The aim is to find the strain along [100] under uniaxial stress that brings the uniaxial stress of NaCd (Pmmn) to 0.9 GPa, within 0.1 GPa. Each run is a WC calculation in SIESTA 5.4.2. For reference, the available settings are -2.4, -1.2, +1.2 and +2.4 %, and no others.

The search starts at -2.4 %, with a result of -1.0 GPa.

The value so far is too low. Since more stretching needs more tensile stress, the next run moves to +1.2 %, which gives 0.4 GPa.

The last two points define a straight line that meets the target at about +2.5 %. At +2.4 %, the closest available setting, the value is 0.9 GPa.

That is close enough to the target of 0.9 GPa, and the search stops here.